Using PBEsol in CP2K, we search for the biaxial strain in its plane at which the mean nearest-neighbour distance of Hf4Se3S5 (single layer) equals 2.5337 Å within 0.0020 Å. Runs are possible only at -2.4, -1.2, 0, +1.2 and +2.4 %.

The first result, at +1.2 %, is 2.5624 Å. The value so far is too high. Since stretching a crystal usually moves its atoms apart, the next run used -1.2 %, which gave 2.5434 Å.

A straight line through the last two results meets the target at about -2.4 %, so we run at the nearest available setting, -2.4 %, and get 2.5340 Å. This is close enough to the target, and the search ends after three runs.